The task is to find the biaxial strain in the (0001) plane at which Zn2CdSeS2 (P3m1) has a density of 4.88 g/cm³, to within 0.01 g/cm³. The calculations use Stillinger-Weber in LAMMPS 22 Jul 2025. The runs were limited to -2.4, -1.2, 0, +1.2 and +2.4 %, and any answer has to be chosen from among these settings.

A first calculation at 0 % yields 4.81 g/cm³. Because stretching a crystal usually lowers its density, a result that is too low tells us which side to search on. The next run uses -2.4 % and gives 4.95 g/cm³. Drawing a straight line through the last two points gives about -1.2 % for the target. The nearest setting we can use is -1.2 %. It gives 4.88 g/cm³. This meets the target within the tolerance, and the search stops after three runs.